## Mean nearest-neighbour distance of TaNbAsP (Cm) as a function of strain along [010] under uniaxial stress

At which strain along [010] under uniaxial stress does the mean nearest-neighbour distance of TaNbAsP (Cm) reach 2.5303 Å, within 0.0005 Å? Calculations with PBEsol in VASP answer this. The available settings are limited to -1.5, -0.75, 0, +0.75 and +1.5 %.

The first run, at 0 %, gives 2.5354 Å. It is known that stretching a crystal usually moves its atoms apart. The value so far being too high, −1.5 % was chosen next and gave 2.5304 Å. This meets the target of 2.5303 Å within the tolerance, and the search stops after two runs.